The formation energy across crystals that contain beryllium: looking for a given value

There are 12 crystals that contain beryllium to choose from. The target is a formation energy of -2.1118 eV/atom, with a tolerance of 0.0800 eV/atom. The candidates are calculated one after another with PBE in Quantum ESPRESSO. We begin with known values. The following table gives the mean nearest-neighbour distance of each candidate from earlier calculations.

| candidate | mean nearest-neighbour distance (Å) |
|---|---|
| TiBeCo2 (Heusler) | 2.4180 |
| Be4TeS7 (F-43m) | 2.1364 |
| BeAu4S6 (R-3m) | 2.3961 |
| BeF2 (P3_121) | 1.5640 |
| BeAlNi2 (Heusler) | 2.4011 |
| ZnBeTeSe (P3m1) | 2.3579 |
| YBe2BrN2 (P-6m2) | 2.0452 |
| Be4TeO7 (F-43m) | 1.6643 |
| BeHg2Te2Se (I-4m2) | 2.6117 |
| Be3Cd4Te6Se (R3m) | 2.5848 |
| LiBeBi (P4/nmm) | 2.7162 |
| Be3HgS4 (P3m1) | 2.1496 |

The choice of candidate follows earlier results. For crystals that contain beryllium, the mean nearest-neighbour distance and the formation energy mostly rise together.

The first crystal to be calculated is LiBeBi. It gives -0.0385 eV/atom. This result is too high. So the next candidate should have a smaller mean nearest-neighbour distance. I chose YBe2BrN2, with a mean nearest-neighbour distance of 2.0452 Å. It gives -0.7891 eV/atom. The value lies above the target. A crystal with a smaller mean nearest-neighbour distance is therefore next. This is BeF2, at 1.5640 Å. The result is -3.2580 eV/atom. The last two results define a straight line. On this line, the target lies at a mean nearest-neighbour distance of about 1.7874 Å. The next candidate is Be4TeO7, with 1.6643 Å. It gives -2.1122 eV/atom. The target of -2.1118 eV/atom is met within the tolerance. The search over crystals took four runs.